The aim is to find the biaxial strain in the (0001) plane that brings the Fermi velocity of NbN (NiAs type) to 4.827 ×10⁵ m/s within 0.009 ×10⁵ m/s, using PBEsol calculations performed in the unnamed plane-wave code. The available runs are restricted to the settings -0.8, 0, +0.8 and +1.6 %.

A first calculation at +1.6 % gives 4.865 ×10⁵ m/s.

Because the initial run was made at the extreme setting and its value was too high, the search could continue in one direction only. At +0.8 % the value is 4.824 ×10⁵ m/s.

The result agrees with the target of 4.827 ×10⁵ m/s within the tolerance, so no further run is needed.